The task is to find, among 13 sheets that contain tantalum, one with a work function of 7.2 eV within 0.1 eV. Candidates are calculated one by one with LDA in SIESTA 5.4.2.

The following table lists the mean nearest-neighbour distance for every candidate, taken from earlier calculations.

| candidate | form | mean nearest-neighbour distance (Å) |
|---|---|---|
| TaSe2 | 3 layers | 2.5806 |
| TaNbO4 | single layer | 2.0138 |
| TaS2 | turned 180°, S over Ta | 2.4455 |
| HfTaSe4 | single layer | 2.5966 |
| Ta2PbS6 | single layer | 2.4941 |
| TaNbPdS6 | single layer | 2.3857 |
| HfTaSn2S8 | single layer | 2.4954 |
| TaMoSe4 | single layer | 2.5530 |
| TaWS4 | single layer | 2.4071 |
| Ta2PdS6 | 2 layers | 2.3830 |
| TaSnS4 | 2 layers | 2.4569 |
| TaSnSe4 | 3 layers | 2.5933 |
| TaSbSe4 | 2 layers | 2.6011 |

For sheets that contain tantalum, earlier results link a larger mean nearest-neighbour distance to a smaller work function in most cases. The choice of the next candidate follows this trend.

The search starts with TaS2, which gives 6.3 eV. The value is too low. With a smaller mean nearest-neighbour distance of 2.0138 Å, TaNbO4 is next and gives 7.2 eV. This is the crystal that was looked for, and the search stops here.